The task is to find, among 10 crystals that contain germanium, one with a density of 9.00 g/cm³ (within 0.20 g/cm³). Candidates are calculated one by one using PBEsol+SOC in the unnamed code. For guidance, here is the known mean atomic mass of each candidate.

| candidate | structure | mean atomic mass (u) |
|---|---|---|
| PtGe | I-4m2 | 133.86 |
| InGe | I-4m2 | 93.72 |
| GeTe | rock salt | 100.11 |
| SiGe | I-4m2 | 50.36 |
| GePb3C2 | P3m1 | 119.71 |
| GeO2 | P3_121 | 34.88 |
| GeSnSe2 | R-3m | 87.32 |
| Cu2HgGeS4 | I-42m | 66.07 |
| GaGe | I-4m2 | 71.18 |
| GeSn | I-4m2 | 95.67 |

For crystals that contain germanium, the mean atomic mass and the density have mostly risen together in earlier results. So we pick candidates with that in mind.

Candidate one is GeO2, which gives 4.25 g/cm³. Since the result is too low, we turn to InGe, which has a higher mean atomic mass (93.72 u). It gives 7.05 g/cm³. The result is too low. We move to GePb3C2, whose mean atomic mass is higher at 119.71 u, and get 9.08 g/cm³. This is the one. No further candidates are needed.